**Finding the pressure that gives LaAlO3 (R-3c) a chosen volume per atom**

This section looks for the pressure at which the volume per atom of LaAlO3 (R-3c) comes to 10.704 Å³ (to within 0.030 Å³). The calculations use SCAN in VASP 6.6.1. A run may be requested at 0, 3, 6, 9 and 12 GPa, but not at any other setting.

We begin at 0 GPa, which gives 10.840 Å³. As things stand the result is too high. We know that pressure lowers the volume per atom, and this points towards 6 GPa. That setting gives 10.544 Å³. Drawing a straight line through the last two results, we expect the target at about 2.8 GPa. The nearest setting we can use is 3 GPa. It gives 10.687 Å³. This is within the tolerance of the target, and the search is complete.